Adjusting the pressure to set the volume per atom of BaMn2SnO6 (P4/mmm)

For BaMn2SnO6 (P4/mmm), the aim was to find the pressure at which the volume per atom came to 11.213 Å³, to within 0.020 Å³. This was done by calculations with PBEsol, using VASP. No settings other than 0, 1.5, 3 and 6 GPa could be used for the runs.

At 0 GPa, the first calculation yielded 11.306 Å³.

The current result was too high. As pressure lowers the volume per atom, the setting was moved to 1.5 GPa, where the value came out at 11.213 Å³. It fell within the tolerance, so the search stopped at this point.